Here we have 12 crystals of space group P-6m2, and we look for one with a density of 7.7 g/cm³, within 0.2 g/cm³. The density is calculated for one candidate at a time with SevenNet-0 in SevenNet 0.13.0. The mean atomic mass is already known for every candidate. Here it is:

```
candidate  mean atomic mass (u)
BeIn2P2S                     55
HfNbMoC                      95
InCuPCl                      61
ZnCd2O3                      56
Ca7La                        52
FeCo9                        59
GaAu2BC2                     83
Al2GaInO6                    33
GaInBi2O6                    70
Zr3MoN4                      53
TaInS2                       90
GaFe6Bi                      77
```

To choose well, we use what earlier results show for crystals of space group P-6m2, namely that a higher mean atomic mass mostly comes with a higher density.

1. We start with Al2GaInO6. Its density comes out as 5.0 g/cm³.
2. Since the result is too low, the next candidate should have a higher mean atomic mass. We take Ca7La (52 u) and get 2.1 g/cm³.
3. The result for Ca7La moved away from the target, against the rule of thumb. So the mean atomic mass does not decide everything here, and we carry on with the search. We are below the target, which points to a higher mean atomic mass. The next candidate is HfNbMoC, with a mean atomic mass of 95 u, and it gives 10.0 g/cm³.
4. A linear estimate based on the last two results points to a mean atomic mass of about 82 u. We pick GaAu2BC2, whose mean atomic mass of 83 u is nearest among the remaining crystals, and get 11.0 g/cm³.
5. This time the rule of thumb did not work: the result for GaAu2BC2 moved away from the target. Other things besides the mean atomic mass matter, and the search goes on. To bring the value down, we go to a crystal with a lower mean atomic mass: InCuPCl, at 61 u. This gives 4.3 g/cm³.
6. If we draw a straight line through the last two results, the target falls at a mean atomic mass of about 72 u. The closest remaining candidate is GaInBi2O6 (70 u), which gives 7.8 g/cm³.

This crystal meets the target of 7.7 g/cm³, so no more candidates need to be checked. In total the search took six runs.